We want the pressure at which CoRuSi4 (R-3m) has a lattice parameter c of 19.48 Å, give or take 0.02 Å. The runs below use MACE-MPA-0 in MACE. Only the following settings are available for the runs: 0, 5, 10 and 20 GPa.

The first run, at 0 GPa, gives 19.62 Å. The value so far is too high. Since pressure usually shortens the lattice parameters, the next setting to try is 10 GPa, and that gives 19.39 Å. A linear estimate from the last two runs says about 6.1 GPa. So the next run is at 5 GPa, the nearest available, giving 19.48 Å. That is within the tolerance, so the search stops here.